Searching crystals that contain aluminium for a wanted Young's modulus

Our aim was to find a candidate among 16 crystals that contain aluminium with a Young's modulus within 10.0 GPa of 74.7 GPa. The calculations were done one crystal at a time in UPET with PET-OMat-S.

We start from the formation energies of the candidates, which were calculated before:

| candidate | formation energy (eV/atom) |
|---|---|
| Al2Ga3InN6 (Cm) | −0.703 |
| AlGaInTe3 (C2/m) | −0.255 |
| V3AlC2 (P6_3/mmc) | −0.551 |
| AlFeNiAg (F-43m) | −0.007 |
| Al3Ga4As7 (R3m) | −0.396 |
| Al4Sb2AsP (P1) | −0.308 |
| Al3Rh (Cu3Au type) | −0.504 |
| Ti3CrAlN5 (Cm) | −1.375 |
| TiAl3Co3W (P-4m2) | −0.205 |
| ZrHfAl2Pd2 (P-62m) | −0.758 |
| TiNbAl2Ru4 (R-3m) | −0.693 |
| Li2AlGaGe2 (Ima2) | −0.289 |
| Al2CoNi (I4/mmm) | −0.608 |
| Al2CoNi (P2/m) | −0.619 |
| AlB2AsP2 (I-4m2) | −0.183 |
| AlGa6Sb3As4 (R3m) | −0.242 |

Our choice was guided by earlier results for crystals that contain aluminium, where those with a higher formation energy mostly have a lower Young's modulus.

First we calculated Li2AlGaGe2: 113.7 GPa. The value is above the target, so we picked AlB2AsP2, which has a higher formation energy (−0.183 eV/atom). Its result is 199.2 GPa. The result for AlB2AsP2 is further from the target than before, which the rule of thumb did not predict. The formation energy is only part of the story, and the search goes on. Since the value is above the target, I choose AlFeNiAg, whose formation energy is higher at −0.007 eV/atom. Its result is 68.7 GPa. This matches 74.7 GPa within the tolerance, so the search is over.